Consider 17 crystals of space group R3m. Using PET-OMAD-S in UPET, we calculate the Debye temperature candidate by candidate until one reaches 234 K within 30 K. The mean atomic mass is already known for every candidate and is listed in the table below.

| candidate | mean atomic mass (u) |
|---|---|
| Tl3SbSe3 | 138.8 |
| Sc2AlIn2N5 | 41.7 |
| Zr2Ta2SiC3 | 76.1 |
| Li2CdGe2Sn | 65.0 |
| AuSbTeSe | 131.3 |
| Ge9Sn | 77.2 |
| HfNbSiC | 77.9 |
| Zn3Cd2Te3Se2 | 96.2 |
| Zn3CdTeSe3 | 84.1 |
| SnPbTeS | 121.4 |
| MgZnSeS | 50.2 |
| Ta3Al2Si2C3 | 68.9 |
| Ti5V2C2N5 | 31.1 |
| Ti2NbN2 | 43.3 |
| NaScTeS | 56.9 |
| Zn6HgTe7 | 106.1 |
| AlN | 20.5 |

For crystals of space group R3m, earlier results indicate that mean atomic mass and Debye temperature mostly run against each other. A higher mean atomic mass tends to mean a smaller value of Debye temperature, and we let this steer the search.

The search opens with AlN, whose Debye temperature is 902 K. Since the result is too high, we choose Zn6HgTe7, whose mean atomic mass of 106.1 u is higher. The calculation gives 198 K. If the last two results are joined by a straight line, the target falls at a mean atomic mass of about 101.7 u. The remaining candidate closest to this is Zn3Cd2Te3Se2, with 96.2 u, and we find 200 K. This is too low, so we turn to a crystal with a lower mean atomic mass: Zn3CdTeSe3, whose mean atomic mass is 84.1 u. It gives 233 K. This time we obtain 233 K for Zn3CdTeSe3, which meets the target after four runs.